The question addressed is at which pressure the density of CuSbF4 (Cmmm) comes to 5.201 g/cm³, within 0.030 g/cm³. It is answered with PBEsol calculations in GPAW. No settings other than 0, 2, 4, 6 and 8 GPa can be used for runs.

A value of 4.907 g/cm³ results from the initial run at 0 GPa. The value obtained so far is too low. Since pressure raises the density, 4 GPa was run next, and 5.184 g/cm³ was obtained. The result is close enough to 5.201 g/cm³, so the search is ended. In total, two runs were made.